I want to find which of 10 crystals that contain gallium has a minimum direct gap of 0.8 eV, within 0.1 eV. I calculate the minimum direct gap for one candidate at a time with HSEsol in the unnamed code. Before these runs, the structures were relaxed with PBE.

For each candidate I already have the mean atomic mass:

| candidate | mean atomic mass (u) |
|---|---|
| Sc3GaN4 (I4/mmm) | 33 |
| AlGa2In3N6 (Cm) | 50 |
| AlGa2In3As3P3 (P31m) | 69 |
| Ga4AsP3 (Amm2) | 56 |
| Ga2AsP (Cm) | 61 |
| YSc3GaN5 (R3m) | 36 |
| Ga3InO6 (Cm) | 42 |
| GaAlN2 (Cm) | 31 |
| AlGa4N5 (I-4m2) | 38 |
| AlGa3O6 (Cm) | 33 |

For crystals that contain gallium, earlier results suggest that when the mean atomic mass is higher, the minimum direct gap is mostly smaller. That guides my next pick.

For AlGa4N5, the first candidate, the result is 3.1 eV.

To bring the value down I chose AlGa2In3As3P3, whose mean atomic mass of 69 u is higher. Its result is 0.6 eV.

The last two results point, along a straight line, to a mean atomic mass near 67 u. I ran Ga2AsP, whose mean atomic mass is 61 u, and got 1.6 eV.

Stopping the search. By the guiding rule and what I have computed, the mean atomic mass of the crystal I am after should sit between 61 u and 69 u. None of the remaining candidates lies there. Closest so far: AlGa2In3As3P3, at 0.6 eV.